We are looking among 9 crystals of four elements for one with a minimum direct gap of 1.662 eV, give or take 0.080 eV. Each candidate is calculated separately with G0W0@HSE06 in VASP 6.6.1. Before these calculations, the structures had been relaxed with r2SCAN. For all candidates the mean atomic mass is known in advance:

```
candidate  structure  mean atomic mass (u)
MgZn2SeS2       P3m1                 49.69
MgSnPbSe3       P3m1                 97.85
AlCdAsSe         R3m                 73.32
BiSbSeO2        Cmmm                 88.34
K2BiSbO4          C2                 59.12
ZnBeTeSe        Pmm2                 70.24
Ba2TiSnO6       P4mm                 53.72
Ga3SbAsP          Cm                 72.80
InCu2BTe4        I-4                 95.39
```

In earlier results for crystals of four elements, the minimum direct gap was mostly smaller where the mean atomic mass was higher. This tells us which candidate to try next.

We start with Ba2TiSnO6: 5.325 eV. Since that is too high, we choose MgSnPbSe3, with a higher mean atomic mass of 97.85 u, and obtain 0.790 eV. From the last two results, a straight line gives a mean atomic mass of about 89.36 u. Closest among the rest is BiSbSeO2 at 88.34 u, which gives 1.675 eV. That is close enough to 1.662 eV. This crystal is the answer, and the search took three runs.